### Tuning the lattice parameter c of TaNbN (Cm) by share of Nb replaced by V

Task: find the share of Nb replaced by V at which the lattice parameter c of TaNbN (Cm) reaches 4.85 Å, within 0.01 Å. Calculations with rev-vdW-DF2 in CP2K 2026.2 answer this. The available settings are limited to 0, 33.3, 66.7 and 100 %. No other values can be run.

The search begins at 33.3 %, with a result of 4.91 Å. The result exceeds the target. A second run at 0 %, to find the direction, gives 4.97 Å.

A linear estimate from the last two runs puts the target at about 67 %. The run at 66.7 %, the closest setting, gives 4.84 Å. With this result inside the tolerance, the search ends. It took three runs.

The following table summarizes each run in the sequence in which it was carried out.

```
share replaced (%)  c (Å)
33.3                 4.91
0                    4.97
66.7                 4.84
```